### Setting the mean nearest-neighbour distance of MgSnTeS (R3m) by biaxial strain in the (0001) plane

The goal is the biaxial strain in the (0001) plane at which MgSnTeS (R3m) has a mean nearest-neighbour distance of 2.8150 Å, to within 0.0010 Å. Each run uses rev-vdW-DF2 in VASP 6.6.1. The available settings are -1.5, -1, -0.5 and 0 %. No others can be computed.

At -0.5 %, the result is 2.8215 Å. So far the result is too high. We know that stretching a crystal usually moves its atoms apart. That points to -1.5 %, which gives 2.8078 Å. Assuming a straight line through the last two runs, the target falls at about -0.97 %. The nearest setting, -1 %, gives 2.8145 Å. The target is 2.8150 Å, and this result lies within the tolerance. We stop here.